### Reaching a target mean nearest-neighbour distance for Sr2NbAlO6 (P4/mmm) by adjusting the biaxial strain in the (001) plane

The target is a mean nearest-neighbour distance of 2.0605 Å for Sr2NbAlO6 (P4/mmm). A deviation of up to 0.0010 Å is acceptable. We change the biaxial strain in the (001) plane and calculate with LDA in GPAW 26.7.0. Keep in mind that only a few settings are available. They are -1.6, -0.8, 0, +0.8 and +1.6 %.

We begin at -1.6 %. The first run gives 2.0439 Å. The current value is too low. Here the physics helps, since stretching a crystal usually moves its atoms apart. The next setting is therefore 0 %. It gives 2.0573 Å. We are getting closer. To reach the target, we go further, to +0.8 %. This yields 2.0602 Å. This value lies within the tolerance. The search ends after three runs.